Calculations with PBEsol in GPAW are used to determine the biaxial strain in the (001) plane at which Ga (Cmce) has a mean nearest-neighbour distance of 2.4589 Å, within 0.0020 Å. Runs can be carried out at -3.6, -2.4, -1.2 and 0 %, and at no other settings.

A first calculation is made at -1.2 % and gives 2.4772 Å. As the result is too high and stretching a crystal usually moves its atoms apart, the search moves to -3.6 %. That run gives 2.4455 Å. From a straight line through the latest two points, the target is expected at about -2.6 %. The next run therefore uses -2.4 %, the closest available setting, and yields 2.4599 Å. Since the target of 2.4589 Å is met within the tolerance, the search stops here.